We searched for the thickness of a film with (110) faces that gave CdTe (zinc blende) a minimum direct gap of 1.48 eV, within 0.03 eV. The calculations used PBE+D3(BJ) in VASP. A prior relaxation with PBE supplied the crystal structures. We could run the calculations at 4.7, 7, 9.4 and 11.7 Å and at no other settings.

At 4.7 Å, the first run gave 1.95 eV. The first run had used the setting at one end of the range. Its result was too high. Only settings on one side were left. The next was 9.4 Å. It gave 1.40 eV. The runs at 4.7 Å and 9.4 Å bracketed the target. The next run was at 7 Å, in between. It gave 1.48 eV. The target was 1.48 eV, and this result fell within the tolerance. The search ended.